## Screening of crystals of space group P4/mmm for a target maximum zone-centre phonon frequency without LO shift

Sought: a crystal, out of 13 crystals of space group P4/mmm, whose maximum zone-centre phonon frequency without LO shift is within 20.0 cm⁻¹ of 363.0 cm⁻¹. Method: PBE. Program: SIESTA. One candidate per run.

Values of the mean nearest-neighbour distance from earlier calculations are given for each candidate in the table below.

| candidate | mean nearest-neighbour distance (Å) |
|---|---|
| HfTaC2 | 2.27 |
| TiAlRu2 | 2.64 |
| Al2Ir | 2.57 |
| ZrTaCN | 2.26 |
| CaLa | 3.70 |
| ZnAgPt2 | 2.79 |
| Mg4GeC | 2.56 |
| Al3Cu | 2.67 |
| KScRu2O6 | 2.09 |
| K2CdHgCl6 | 2.83 |
| ZrTiN2 | 2.22 |
| PdPt | 2.79 |
| Cu2AgPt | 2.65 |

The selection uses a trend seen in earlier results for crystals of space group P4/mmm: a larger mean nearest-neighbour distance mostly comes with a lower maximum zone-centre phonon frequency without LO shift. The first candidate is PdPt. Its maximum zone-centre phonon frequency without LO shift comes out as 200.3 cm⁻¹. The value is below the target. The next candidate, Mg4GeC, has a smaller mean nearest-neighbour distance (2.56 Å) and gives 391.6 cm⁻¹. The straight line through the two latest results reaches the target near a mean nearest-neighbour distance of 2.59 Å. The nearest candidate left is Al2Ir, at 2.57 Å, which gives 365.0 cm⁻¹. This is within the tolerance of the target, so this crystal is the one sought.